The task is to find, among 12 crystals that contain arsenic, one whose shear modulus is 5.75 GPa within 0.70 GPa. Candidates are calculated one by one with CHGNet 0.3.0, using the chgnet package.

For every candidate the mean nearest-neighbour distance is already known from earlier calculations. The table below collects these values.

| candidate | structure | mean nearest-neighbour distance (Å) |
|---|---|---|
| YAs | rock salt | 2.9144 |
| Li4MnFe3As4O16 | Pm | 1.8417 |
| MgBe2As2 | P-3m1 | 2.3635 |
| InNi2AsO6 | R3 | 1.9379 |
| BaCd2As2 | P-3m1 | 2.9083 |
| BiAsO4 | Cmcm | 1.8243 |
| InAs | zinc blende | 2.6790 |
| Na3As | P6_3/mmc | 2.9850 |
| LiFeAsO4 | Pnma | 1.8389 |
| Ga3InAs4 | P-43m | 2.5294 |
| GaAs | wurtzite | 2.4720 |
| Al2BAs3 | P3m1 | 2.2915 |

For crystals that contain arsenic, earlier results link a larger mean nearest-neighbour distance to a lower shear modulus in most cases. The choice of the next candidate follows this rule. We begin with Ga3InAs4, which gives 2.92 GPa. This is too low, so a crystal with a smaller mean nearest-neighbour distance comes next: GaAs, with 2.4720 Å. It gives 5.30 GPa. Here the target of 5.75 GPa is met, and the crystal in question has been found after two runs.